The question is at which strain along [010] under uniaxial stress the mean nearest-neighbour distance of CoB (Pnma) equals 1.9717 Å, to within 0.0007 Å. It is answered by PBE calculations carried out in GPAW 26.7.0. Runs are available only at the following settings: -2.4, -1.2, 0, +1.2 and +2.4 %.

At +1.2 %, the calculated value is 1.9675 Å.

As stretching a crystal usually moves its atoms apart, a value that is too low indicates on which side to continue. The next run uses +2.4 % and yields 1.9715 Å.

This meets the target within the tolerance, which concludes the search.